At which biaxial strain in the (001) plane does SiC7 (P-43m) reach a maximum zone-centre phonon frequency without LO shift of 1183.42 cm⁻¹, to within 2.00 cm⁻¹? This is settled by PBE calculations run in SIESTA 5.4.2. Runs can be done at 0, +0.8, +1.6 and +2.4 % only.

The search starts at 0 %, which gives 1208.84 cm⁻¹. With the starting run at the edge of the range and its value too high, all remaining candidates lie on one side. Result for +1.6 %: 1182.97 cm⁻¹.

That is within tolerance, so the search stops here. Between the runs, interpolation places the exact target of 1183.42 cm⁻¹ at about +1.572 %.